## Matching a set value of ionisation energy in a screen of films with (11-20) faces that contain antimony

It was to be determined which of 11 films with (11-20) faces that contain antimony has an ionisation energy of 4.321 eV within 0.030 eV. Candidates were calculated one after the other using VASP at the PBE level.

The candidates are listed below together with their band gap, taken from earlier calculations.

```
candidate            crystal structure                    film  band gap (eV)
InAu2BiSb2(11-20)                  R3m                   4.6 Å          0.499
Ga3SbAs2(11-20)                   P3m1                   4.2 Å          1.261
Al2In3Sb3As2(11-20)                R3m                   6.7 Å          0.398
Al3GaSb3As(11-20)                  R3m                   4.3 Å          1.477
GaBSb2(11-20)                      R3m                   4.0 Å          0.888
Al2Ga2BiSbP2(11-20)                  –  8 Å, Bi at the surface          1.068
KSbO3(11-20)                       R-3                   5.5 Å          2.386
GaInSbP(11-20)                    P3m1                   6.4 Å          0.335
Mg2Sn2SbAs3(11-20)                   –  9 Å, Sb at the surface          0.430
In2SbP(11-20)                     P3m1                   6.7 Å          0.733
Li4CuAgSb2(11-20)                  R3m                   9.2 Å          0.285
```

The selection is guided by earlier results for films with (11-20) faces that contain antimony, in which a larger band gap mostly went with a higher ionisation energy. For In2SbP(11-20), calculated first, the result was 5.005 eV. The value exceeds the target. Accordingly, GaInSbP(11-20), whose band gap is smaller at 0.335 eV, was calculated next and yielded 4.891 eV. A result above the target was obtained, so Li4CuAgSb2(11-20) was selected, having a smaller band gap of 0.285 eV. The calculation gave 3.504 eV. The search was stopped after three runs. As follows from the results collected and the rule applied, the wanted crystal should have a band gap between 0.285 eV and 0.335 eV. No candidate in this interval remains to be tried. Of the values obtained, 4.891 eV for GaInSbP(11-20) came closest to 4.321 eV.